### Selection of a crystal by gap between filled and empty levels from point defects in crystals that contain strontium

The question is which of 10 point defects in crystals that contain strontium has a gap between filled and empty levels of 3.564 eV, within 0.100 eV. The gap between filled and empty levels is calculated with HISS in the unnamed plane-wave code, one candidate at a time. The table below lists the candidates together with their distance to the site's neighbours, taken from earlier calculations.

| candidate | crystal structure | defect | mean distance to neighbours (Å) |
|---|---|---|---|
| Sr3V2O8 | R-3m | S-doped, cell of 52 atoms | 2.1356 |
| SrTa2O6 | P4/mmm | Nb-doped, cell of 36 atoms | 1.9732 |
| SrWO4 | I4_1/a | K-doped, cell of 24 atoms | 2.7139 |
| SrZrO3 | Pnma | 4.17% P | 2.4632 |
| SrTiO3 | I4/mcm | S-doped, cell of 40 atoms | 2.2808 |
| SrZrTeO6 | P312 | Ti-doped, cell of 54 atoms | 1.9626 |
| Sr2TiO4 | I4/mmm | 2.78% Se | 2.5185 |
| SrO2 | Cmcm | 12.5% Ba | 2.6341 |
| SrSnO3 | Imma | 2.78% S | 2.3375 |
| SrAgBiSe3 | P2_1/m | Sb-doped, cell of 24 atoms | 2.9333 |

In earlier results for point defects in crystals that contain strontium, the gap between filled and empty levels mostly falls as the distance to the site's neighbours rises, and this relation guided which candidate came next. A calculation for K-doped SrWO4, the first candidate, yields 0.558 eV. Too low a value calls for a smaller distance to the site's neighbours, so S-doped SrTiO3, with 2.2808 Å, follows and gives 3.507 eV. Its result meets the target of 3.564 eV within the tolerance, which identifies it as the crystal sought.